A value of the strain along [010] under uniaxial stress is sought for which MgGeO3 (Cmcm) has a minimum direct gap of 2.78 eV, within 0.01 eV. The minimum direct gap is calculated with PBEsol using GPAW 26.7.0. All crystal structures had first been relaxed with r2SCAN before the values were calculated. Calculations are available only at the settings 0, +0.75, +1.5 and +2.25 %.

At +2.25 %, a value of 2.66 eV is obtained.

The first run was made at an extreme of the available settings, and the value obtained was too low. Only the settings on one side therefore remain, and +1.5 % is taken next. It gives 2.70 eV.

A linear estimate from the last two results places the target near 0.00 %. The closest setting available is 0 %, which yields 2.78 eV.

The result agrees with the target, 2.78 eV, to within the tolerance. The search is therefore stopped.